Biaxial strain in the (001) plane as a control on the volume per atom of ZrTi4N5 (Immm)

The target is a volume per atom of 10.03 Å³ for ZrTi4N5 (Immm), within 0.02 Å³. We calculate with PBE in VASP to locate the biaxial strain in the (001) plane that gives it. Runs are available at -1, 0, +1 and +2 % and at no other setting.

The search begins at +2 %, which gives 10.44 Å³.

With the value too high, the study turns to the side that the physics favours, because stretching a crystal usually gives it more volume. It runs 0 % and obtains 10.16 Å³.

The last two runs define a straight line that hits the target at about -0.9 %. We calculate at the nearest available setting, -1 %, which gives 10.02 Å³.

This falls inside the tolerance, and no further run is needed.

The table that follows summarizes the runs above, ordered as we make them.

| strain (%) | volume per atom (Å³) |
|---|---|
| 2 | 10.44 |
| 0 | 10.16 |
| -1 | 10.02 |